Thickness of a film with (001) faces needed for a given mean nearest-neighbour distance in BaBr2 (Pnma)

This entry records a search for the thickness of a film with (001) faces at which BaBr2 (Pnma) attains a mean nearest-neighbour distance of 3.252 Å to within 0.002 Å, using r2SCAN in VASP. For this question the available runs cover 4.9, 9.9, 14.8 and 19.7 Å only.

The first run, at 14.8 Å, gives 3.242 Å. That falls short of the target, but one run alone does not reveal the direction to take. A second run at 9.9 Å yields 3.216 Å.

The last step went the wrong way, so the next run is at 19.7 Å, on the other side, and gives 3.252 Å. This meets the target of 3.252 Å within the tolerance, and the search is complete.